Target: a transverse strain of -0.175 % for V3W4N7 (P3m1), within 0.040 %. The strain along [0001] under uniaxial stress is varied. Runs use PBEsol in the unnamed plane-wave code. Runs are available only at -1.6, -0.8, +0.8 and +1.6 %.

Starting at -1.6 % gives 0.391 %.

So far the value is too high. The search moves to +0.8 % because a crystal that is stretched in one direction usually shrinks across it. Result: -0.175 %. That is close enough to -0.175 %. Search done after two runs.